**Searching crystals that contain aluminium for a chosen volume per atom**

Task: pick out, from 8 crystals that contain aluminium, one with a volume per atom of 20.69 Å³ (within 0.30 Å³). The volume per atom comes from PET-MAD-S 1.6 runs in UPET, one crystal per run. The known values of mean atomic mass for the candidates are as follows.

```
candidate              mean atomic mass (u)
AlGaAu (half-Heusler)                 97.89
AlGa3Sb2As2 (Cm)                      78.69
Y2Sc5AlN8 (P4/mmm)                    33.85
AlCuMo2Se8 (P2)                       76.18
NbAl2WN4 (P3m1)                       48.34
Al2Au (antifluorite)                  83.64
AlCu (P2_1/m)                         45.26
Al2B4P5N (Cm)                         22.17
```

Among crystals that contain aluminium, a higher mean atomic mass mostly goes with a larger volume per atom. We use this to choose the next candidate.

Al2B4P5N comes first. Its volume per atom is 12.79 Å³.

This is below the target. Next comes AlGa3Sb2As2, whose mean atomic mass is higher: 78.69 u. It gives 25.99 Å³.

Drawing a straight line through the last two results suggests a mean atomic mass of about 56.00 u. Next is NbAl2WN4, which comes nearest with 48.34 u. It returns 11.43 Å³.

A straight line through the last two results puts the target at a mean atomic mass of about 67.64 u. Of the candidates left, AlCuMo2Se8 comes nearest, at 76.18 u, and it gave 20.59 Å³.

That matches 20.69 Å³. The search ends after four runs.